### Minimum direct gap of Zr2HfO6 (I4/mmm) as a function of pressure

At which pressure does the minimum direct gap of Zr2HfO6 (I4/mmm) come to 3.732 eV, within 0.007 eV? Calculations with PBE in FLEUR give the answer. All crystal structures were first relaxed with PBEsol, and the calculations were then done on those structures. Keep in mind that runs exist for 0, 3, 6 and 12 GPa only.

The search begins with a run at 0 GPa. The result is 3.663 eV. With the first run at the edge of the range and its value too low, there is just one direction left. We continue with 3 GPa and obtain 3.698 eV. A straight line through the last two runs reaches the target at about 5.9 GPa. The nearest setting available is 6 GPa, which gives 3.731 eV. The result lies within the tolerance, and no further runs are needed.